## Search over the biaxial strain in the (0001) plane for a desired minimum direct gap of ZnSiN2 (P3m1)

Which biaxial strain in the (0001) plane gives ZnSiN2 (P3m1) a minimum direct gap of 2.16 eV, within 0.02 eV? To find out, we ran HSE06@PBE calculations in GPAW at several settings. Structural relaxation had been done separately, with PBEsol, prior to the calculations reported here. Only the settings -2, -1, 0, +1 and +2 % were available for the runs.

We begin at −1 %, which yields 2.32 eV.

The value is above the target. Since one run alone does not indicate the direction, we try +1 %, which gives 2.16 eV.

This lies within the tolerance, which completes the search.